# Looking through crystals of space group P4/mmm that contain copper for a given Fermi velocity

We look for a Fermi velocity of 2.8 ×10⁵ m/s, to within 0.2 ×10⁵ m/s, among 10 crystals of space group P4/mmm that contain copper, calculating the candidates one by one with LDA in SIESTA. For each candidate, the mean nearest-neighbour distance is available from previous calculations and is listed below.

| candidate | mean nearest-neighbour distance (Å) |
|---|---|
| CaCuO2 | 2.0349 |
| CuPt | 2.5950 |
| TaCuIr2 | 2.6562 |
| AlCuRh2 | 2.5342 |
| Ta2CuW | 2.6975 |
| ScHfCu2 | 2.7197 |
| Al2CuRu | 2.5434 |
| Al2NiCu | 2.4722 |
| CuPbS2 | 2.6447 |
| CuPbSe2 | 2.7713 |

To choose the next candidate, we rely on a trend seen in earlier results for crystals of space group P4/mmm that contain copper: a larger mean nearest-neighbour distance mostly comes with a lower Fermi velocity. We start with CuPt, which gives 4.2 ×10⁵ m/s. The result is above the target, so we pick a crystal with a larger mean nearest-neighbour distance. ScHfCu2, at 2.7197 Å, gives 2.7 ×10⁵ m/s. This crystal meets the target of 2.8 ×10⁵ m/s within the tolerance, which ends the search after two runs.